**Searching for a wanted band gap across crystals that contain gallium**

Our goal is a crystal with a band gap of 0.839 eV, within 0.030 eV, chosen from 11 crystals that contain gallium. The calculations use PBE+D3(BJ) in GPAW, and we run them for one candidate at a time. These calculations did not relax the structures themselves. The structures had already been relaxed with PBEsol.

The following table gives the mean atomic mass of each candidate. These values are known before the search begins.

```
candidate           mean atomic mass (u)
Al2GaIn3N6 (P31m)                     46
Ga3InAs3P (Pm)                        72
Ga2In2SbP3 (Pmm2)                     73
AlGa2InBi2As2 (Pm)                   106
Ga4In4SbAs6P (Pm)                     84
GaCuSe2 (I-42d)                       73
Ga2In4As3P3 (Cm)                      76
Ga6In6SbAs2P9 (Pm)                    69
GaInAsP (P3m1)                        73
Al2Ga2BiSb3 (Pmm2)                    96
AlGaIn6P8 (Pm)                        65
```

Let us use what is already known about crystals that contain gallium. For these crystals, earlier results show that a higher mean atomic mass mostly comes with a smaller band gap, and this helps us decide which candidate to try.

We start with Ga4In4SbAs6P, whose band gap comes out as 0.000 eV. Too low, so next comes Al2GaIn3N6 with a lower mean atomic mass of 46 u, giving 0.815 eV. We can stop here: this crystal meets the target of 0.839 eV.